The objective is an electron affinity of 4.327 eV for In6Se5S (single layer), to within 0.030 eV, by adjusting the biaxial strain in its plane. Each run is an r2SCAN calculation in GPAW. Only the following settings can be evaluated: -1, 0, +1 and +2 %.

At 0 %, the initial run gives 4.276 eV. With the value too low and only one run available, the correct direction is unknown. A run at −1 % gives 4.152 eV. The result moved away from the target, so the direction is reversed. At +1 %, the value is 4.404 eV. The neighbouring settings 0 % and +1 % give results on either side of 4.327 eV, and both miss the tolerance. The best available setting is therefore 0 %, with 4.276 eV. On a straight line between the two results, the target corresponds to about +0.4 %.